**Candidates among sulfur interstitials for a required defect formation energy**

Calculations with PET-MAD-S 1.6+D3(BJ) in UPET were performed for one candidate at a time, in order to identify among 9 sulfur interstitials one whose defect formation energy is 1.899 eV, within 0.050 eV.

For each candidate, the maximum shift of a host atom is known from previous calculations and is shown in the table below.

```
candidate   crystal structure                            defect  max. shift of a host atom (Å)
ZnCdSeS                  P3m1  S interstitial, cell of 37 atoms                           1.07
Sb6Te4Se4S                 Cm  S interstitial, cell of 31 atoms                           0.84
Ga8Te2Se5S                 Pm  S interstitial, cell of 33 atoms                           1.15
Zn4TeSe2S                P3m1  S interstitial, cell of 33 atoms                           1.05
ZnS                       R3m  S interstitial, cell of 31 atoms                           1.28
Sn2SeS3                  P3m1  S interstitial, cell of 37 atoms                           1.11
Cd4Hg2Se5S                 Cm  S interstitial, cell of 37 atoms                           1.25
Sb4Se3S3                   Pm  S interstitial, cell of 41 atoms                           0.93
GaS                      R-3m  S interstitial, cell of 29 atoms                           1.21
```

The selection was guided by earlier results for sulfur interstitials, in which a larger maximum shift of a host atom is mostly accompanied by a higher defect formation energy.

1. The search was begun with the S interstitial in Sn2SeS3, for which 1.216 eV was obtained.
2. This result is too low, so a candidate with a larger maximum shift of a host atom was taken next: the S interstitial in GaS, with a maximum shift of a host atom of 1.21 Å. It gave 2.000 eV.
3. A crystal with a smaller maximum shift of a host atom was needed after this high value, and the S interstitial in Ga8Te2Se5S, at 1.15 Å, was calculated, giving 1.269 eV.

The search for a crystal with a target of 1.899 eV ended without success. It was inferred from the results and from the guiding rule that the maximum shift of a host atom of such a crystal should lie between 1.15 Å and 1.21 Å. No untried candidate was available in this range, and the closest result recorded was the S interstitial in GaS's, at 2.000 eV.